At what biaxial strain in the (100) plane does Sr2TaInO6 (C2/m) reach a volume per atom of 13.58 Å³, to within 0.03 Å³? I run PET-OMat-S+D3(BJ) calculations in UPET to answer that. The available runs cover 0, +1, +2 and +3 %, with nothing in between.

Starting at +1 %, I get a value of 13.77 Å³.
The value so far is too high. Since stretching a crystal usually gives it more volume, I move to 0 %, which gives 13.60 Å³.
This meets the target 13.58 Å³ within the tolerance, so no further runs are needed.